We want the volume per atom of CsCaF3 (cubic perovskite) to be 17.689 Å³, within 0.060 Å³, and vary the biaxial strain in the (001) plane to get there. The calculations use PBEsol in VASP 6.6.1. The calculations are limited to -2, -1, 0, +1 and +2 %, and no other settings are possible.

At 0 % the result is 18.195 Å³.

So far the result is too high. From physics we know that stretching a crystal usually gives it more volume. Following that, the next run is at -1 %, which gives 17.922 Å³.

The linear estimate from the last two runs is about -1.9 %. The nearest setting that can be used is -2 %. It gives 17.656 Å³.

The result falls within the tolerance. No further runs are needed.

The following table sets out each of these runs in the order in which it was made.

| strain (%) | volume per atom (Å³) |
|---|---|
| 0 | 18.195 |
| -1 | 17.922 |
| -2 | 17.656 |